# Exercise: the density of KAg2PS4 (I-42m) as a function of the pressure

Problem: at which pressure does the density of KAg2PS4 (I-42m) reach 4.52 g/cm³, within 0.02 g/cm³? We answer this with PBEsol+D3 calculations in SIESTA. Calculations are available only at the following settings: 0, 2, 4 and 6 GPa.

To start, we try 2 GPa, which gives 4.23 g/cm³.

The value so far is too low. Because pressure raises the density, the next setting should lie on the side this indicates, so we try 4 GPa. It gives 4.38 g/cm³.

The linear estimate from the last two runs is about 5.9 GPa. Taking the nearest setting, 6 GPa, we find 4.51 g/cm³.

Since this result is within the tolerance of the target, no further run is needed.

Each run described so far appears in the following table, in order of execution.

| pressure (GPa) | density (g/cm³) |
|---|---|
| 2 | 4.23 |
| 4 | 4.38 |
| 6 | 4.51 |